### Determination of the biaxial strain in the (001) plane at which NaF (rock salt) attains a prescribed minimum direct gap

Calculations with WC, performed with GPAW, are used to establish at which biaxial strain in the (001) plane the minimum direct gap of NaF (rock salt) comes to 6.16 eV within 0.01 eV. The settings open to calculation are restricted to -0.5, 0, +0.5 and +1 %.

A first calculation is made at +0.5 %, giving 6.20 eV. Because the value is too high and the direction of the required change is not yet known, a second calculation is performed at 0 %. The result is 6.24 eV. A linear estimate from the last two runs places the target at about +1.00 %. The run is therefore made at +1 %, the nearest available setting, and yields 6.16 eV. The deviation from the target of 6.16 eV is within the tolerance, so the search stops here, after three runs in all.